The mean nearest-neighbour distance of YAlO3 (P6_3/mmc) should come to 1.978 Å, within 0.002 Å. I searched for the biaxial strain in the (11-20) plane that does this, using PBE in VASP. The calculations can only be done at 0, +1.5, +3 and +4.5 %, so those are the values to pick from.

First I tried 0 %. The result was 1.946 Å. So far the value is too low. Since stretching a crystal usually moves its atoms apart, the next setting should be +1.5 %. It gives 1.956 Å.

A straight line through the two latest results hits the target near +4.8 %. The nearest setting is +4.5 %, and there the result was 1.979 Å. This lies within the tolerance of the target. The search took three runs.